### Screening crystals that contain silver by elastic constant C12

The question was which of 11 crystals that contain silver reaches an elastic constant C12 of 62.22 GPa within 3.00 GPa, and we answered it by calculating one candidate at a time with SevenNet-l3i5 in SevenNet 0.13.0.

Earlier calculations provide the volume per atom for the candidates, as summarised in the table.

```
candidate    structure  volume per atom (Å³)
Al3AgAs2Se2      P-4m2                 24.58
SrAg4Bi2          R-3m                 25.16
Mn2AgAuAs2       P-4m2                 17.58
Al7Co4Ag3         P3m1                 14.79
AgBiO2            R-3m                 18.95
CuAgSn3           P3m1                 23.45
Al2AgAuO4        P-6m2                 11.47
CdAgN            P-6m2                 18.74
MgZnAgGe         F-43m                 18.36
Zr4Ti4Ag3Hg       I4mm                 19.69
CoAg2Ru        Heusler                 15.42
```

In earlier results for crystals that contain silver, the elastic constant C12 was mostly lower where the volume per atom was larger. The search uses this as a guide. For Mn2AgAuAs2, the first candidate, the elastic constant C12 is 125.31 GPa. Since the result is too high, we chose Al3AgAs2Se2, whose volume per atom is larger at 24.58 Å³, and obtained 30.19 GPa. The last two results, taken on a straight line, call for a volume per atom near 22.22 Å³, and the best match remaining, CuAgSn3 with 23.45 Å³, gives 55.22 GPa. Too low, so a smaller volume per atom was needed next. AgBiO2, with a volume per atom of 18.95 Å³, yields 63.12 GPa. The target, 62.22 GPa, is thus matched within the tolerance, and the search ends with this crystal after four runs.